# Finding the pressure that gives Hf3SnO8 (P-4m2) the wanted lattice parameter c

We want to find the pressure at which Hf3SnO8 (P-4m2) has a lattice parameter c of 10.434 Å, within 0.007 Å. The runs are done with PBEsol in VASP. Keep in mind that calculations are available only at 0, 2, 4 and 6 GPa, so the answer has to be one of these settings.

A first run at 2 GPa gives 10.377 Å. So far the result is too low. Recall that pressure usually shortens the lattice parameters. Following that, we try 0 GPa next and obtain 10.430 Å. That is close enough to the target of 10.434 Å, and the search ends after two runs.